## A worked example: biaxial strain in its plane and the film height of CoTe2 (single layer)

Here we search for one setting. What biaxial strain in its plane brings the film height of CoTe2 (single layer) to 2.754 Å? We accept any result within 0.007 Å. The runs use UPET 0.3.1 with PET-OMAD-S. Runs are possible at -1, 0, +1 and +2 %, and at no other setting.

Our starting point is -1 %. There the value is 2.857 Å. The first run sat at the edge of the available settings. Its result was too high, so every remaining candidate lies on one side. We try 0 % and get 2.808 Å. A linear estimate from the last two runs puts the target near +1.1 %. We take the closest setting we have, +1 %. The result is 2.758 Å. That is within the tolerance, so the search ends.